The aim here is to find the pressure at which the lattice parameter a of Si4Ge4Sn3C3 (R3m) reaches 3.2620 Å, within 0.0040 Å. Calculations with rVV10 in the unnamed plane-wave code provide the answer. Runs are available at 0, 2, 4 and 6 GPa and at no other settings.

Starting at 0 GPa, the calculation returns 3.3497 Å.

So far the result is too high. Physics offers a guide here: pressure usually shortens the lattice parameters. Following that hint, the next run uses 2 GPa and yields 3.3166 Å.

On a linear estimate, the target lies at about 5.3 GPa. The nearest setting that can be used is 6 GPa, and it gives 3.2609 Å.

That is within the tolerance, so the search ends there, after three runs.